### Search among crystals of four elements for a wanted elastic constant C44

The task was to find which of 12 crystals of four elements had an elastic constant C44 of 56.07 GPa, within 3.00 GPa. The elastic constant C44 was calculated with SevenNet-0 in SevenNet for one candidate at a time. The table below gives the volume per atom for each candidate, taken from calculations made earlier.

| candidate | volume per atom (Å³) |
|---|---|
| Al2Cu2Au3Sn2 (P3m1) | 18.8 |
| MgAlInO4 (R3m) | 11.5 |
| YV2InO8 (I-4) | 11.9 |
| YScAl2O6 (R3) | 10.3 |
| Sr2ZrSnO6 (P4mm) | 14.4 |
| MgScGaC2 (P-4m2) | 14.9 |
| ScGaInAs3 (P3m1) | 27.4 |
| ScAlBi2O6 (P-6m2) | 14.1 |
| TiW2CN2 (P-6m2) | 10.3 |
| TaWCN (P-6m2) | 11.0 |
| AlGaBAs3 (P3m1) | 20.0 |
| HfZn2GeO6 (R3) | 10.8 |

The choice of the next candidate followed earlier results for crystals of four elements, in which a larger volume per atom was mostly accompanied by a lower elastic constant C44.

AlGaBAs3 was taken first, and its elastic constant C44 came out at 29.55 GPa. With the result too low, we chose MgScGaC2, whose volume per atom of 14.9 Å³ was smaller. Its calculation gave 40.02 GPa. The result was below the target, and we moved to a smaller volume per atom with YV2InO8 (11.9 Å³), which gave 29.29 GPa. YV2InO8 did not follow the rule of thumb, and its result ended further from the target. The volume per atom therefore did not fully decide the outcome, and we carried on. Because the last result was too low, TiW2CN2, with a smaller volume per atom of 10.3 Å³, was calculated next and gave 57.70 GPa. This crystal met the requirement, and no further candidates were checked.